For BaCaTi2O6 (Pm), the pressure is varied until the minimum direct gap equals 2.19 eV within 0.02 eV. Each run is a PW91 calculation in SIESTA. Calculations can be carried out for 0, 4, 8 and 12 GPa only, and at no other setting.

At 12 GPa, the first result is 2.09 eV. Result of the first run, made at an extreme setting: too low. This leaves settings on one side only. 8 GPa is run next and gives 2.13 eV. The result moved toward the target but did not reach it, so the search continues to 0 GPa, which gives 2.40 eV. Since the target falls between the values at 0 GPa and 8 GPa, 4 GPa is chosen next. Result: 2.23 eV. The results for the adjacent settings 4 GPa and 8 GPa enclose 2.19 eV, yet each lies outside the tolerance. The closest result belongs to 4 GPa and amounts to 2.23 eV. Joining the two results by a straight line gives an estimate of about 5.6 GPa for the target.